This study seeks the share of Zn replaced by Hg that brings the mean nearest-neighbour distance of ZnSe (wurtzite) to 2.68 Å, within 0.01 Å, by means of PET-OMat-S+D3(BJ) calculations with UPET. In the present work, only the settings 0, 25, 50, 75 and 100 % were accessible to calculation.

An initial calculation at 75 % yields 2.56 Å. This value is too low, and since a single run does not indicate the direction of change, a second run is made at 50 %. It gives 2.51 Å. The direction proved wrong. A run at 100 %, on the opposite side, gives 2.68 Å. This falls within the tolerance, and the search is accordingly concluded.